Search over share of As replaced by P for a prescribed lattice parameter a of InAs (zinc blende)

This section describes a search for the share of As replaced by P at which the calculated lattice parameter a of InAs (zinc blende) equals 6.048 Å within 0.006 Å. All runs used GFN1-xTB as implemented in tblite 0.8.0. Runs are available at 0, 25, 50, 75 and 100 % and at no other settings.

We began at 100 %, which yields 5.976 Å.
An undershoot at the very first run, which used the outermost setting, leaves a single direction open. Moving one step in that direction, to 50 %, gives 6.019 Å.
The last two values, joined by a straight line, point to about 16 %. Since 25 % is the closest available setting, it was used next and gives 6.049 Å.
This meets the target within the tolerance, and the search is therefore complete.